## Finding a crystal with a set formation energy among crystals of space group R3m

Among 17 crystals of space group R3m, the aim was a formation energy of -1.106 eV/atom to within 0.090 eV/atom. Each candidate was calculated in turn with r2SCAN in VASP.

Earlier calculations had given the mean nearest-neighbour distance for every candidate, as listed below.

```json
[
  {"candidate": "AlGaBi2", "mean nearest-neighbour distance (Å)": 2.75},
  {"candidate": "MgRuP2", "mean nearest-neighbour distance (Å)": 2.30},
  {"candidate": "Al2SbP", "mean nearest-neighbour distance (Å)": 2.45},
  {"candidate": "MgZnO2", "mean nearest-neighbour distance (Å)": 1.97},
  {"candidate": "TaNb3VN5", "mean nearest-neighbour distance (Å)": 2.16},
  {"candidate": "Zr2Ge3Sn2C", "mean nearest-neighbour distance (Å)": 2.47},
  {"candidate": "GaInS2", "mean nearest-neighbour distance (Å)": 2.56},
  {"candidate": "Mg4CdTe5", "mean nearest-neighbour distance (Å)": 2.80},
  {"candidate": "TiWSiC", "mean nearest-neighbour distance (Å)": 2.24},
  {"candidate": "HfTiNb2C4", "mean nearest-neighbour distance (Å)": 2.23},
  {"candidate": "TaNbCN", "mean nearest-neighbour distance (Å)": 2.19},
  {"candidate": "Al2In5Sb2As5", "mean nearest-neighbour distance (Å)": 2.59},
  {"candidate": "CaZrHfPbO6", "mean nearest-neighbour distance (Å)": 2.10},
  {"candidate": "Rb4ZnAsP", "mean nearest-neighbour distance (Å)": 2.95},
  {"candidate": "Si9Ge", "mean nearest-neighbour distance (Å)": 2.36},
  {"candidate": "TaNbVC2", "mean nearest-neighbour distance (Å)": 2.14},
  {"candidate": "Al2PN", "mean nearest-neighbour distance (Å)": 2.03}
]
```

Earlier results for crystals of space group R3m showed that those with a larger mean nearest-neighbour distance mostly had a higher formation energy, and this guided the choice.

The formation energy of Mg4CdTe5, the first candidate, was -0.958 eV/atom. Too high: the next choice was AlGaBi2, whose mean nearest-neighbour distance was smaller at 2.75 Å. The result was -0.011 eV/atom. The result for AlGaBi2 moved away from the target, against the rule of thumb, so the mean nearest-neighbour distance was not all that counted. The search went on. Since the result was too high, we chose Si9Ge, with a smaller mean nearest-neighbour distance of 2.36 Å. It gave 0.005 eV/atom. For Si9Ge, the value went the wrong way, which showed that the mean nearest-neighbour distance was not the only factor. We carried on. To bring the value down, we picked MgZnO2, with a smaller mean nearest-neighbour distance of 1.97 Å, and obtained -2.280 eV/atom. A straight line through the last two results put the target at a mean nearest-neighbour distance of about 2.17 Å. Of those left, TaNb3VN5 came nearest, at 2.16 Å, and gave -1.112 eV/atom. With this result the crystal was identified, and the search was complete.